Formation energy as a criterion for choosing among crystals that contain hafnium

This entry searches 12 crystals that contain hafnium for a formation energy of -0.76 eV/atom, allowing a deviation of 0.10 eV/atom. Each candidate is calculated separately with PBEsol in GPAW. For each of the candidates, the mean nearest-neighbour distance is already known from previous calculations and is shown below.

| candidate | mean nearest-neighbour distance (Å) |
|---|---|
| HfMoN2F2 (P-4m2) | 2.151 |
| HfSi2SnO8 (Pmmm) | 1.850 |
| Sr2HfRuO6 (I4/m) | 2.108 |
| Ca2ZrHfO6 (P4/mmm) | 2.212 |
| HfSiO4 (P321) | 1.758 |
| CaHfNi4Si4 (C2/m) | 2.381 |
| HfGe3Pb5C3 (P3m1) | 2.476 |
| HfCoNiSi2 (C2/m) | 2.355 |
| Hf2Nb3SiCN3 (Imm2) | 2.230 |
| HfSiGe2 (R3m) | 2.461 |
| Hf2TiVO8 (Imm2) | 1.954 |
| Hf3Si2Ge4 (C222) | 2.700 |

Within crystals that contain hafnium, earlier calculations show that a higher formation energy mostly accompanies a larger mean nearest-neighbour distance. Candidates are chosen with this in mind. HfGe3Pb5C3 is calculated first and gives 0.96 eV/atom. A smaller mean nearest-neighbour distance is called for, as the last value was too high. For HfMoN2F2, with a mean nearest-neighbour distance of 2.151 Å, the calculation gives -1.55 eV/atom. On a linear estimate from the two most recent results, the target corresponds to a mean nearest-neighbour distance near 2.253 Å. The closest remaining candidate is Hf2Nb3SiCN3, at 2.230 Å. Its result is -0.92 eV/atom. As the result falls short of the target, the next candidate should have a larger mean nearest-neighbour distance. HfCoNiSi2, with 2.355 Å, gives -0.80 eV/atom. The search thus ends with this crystal, whose value matches the target of -0.76 eV/atom within the tolerance.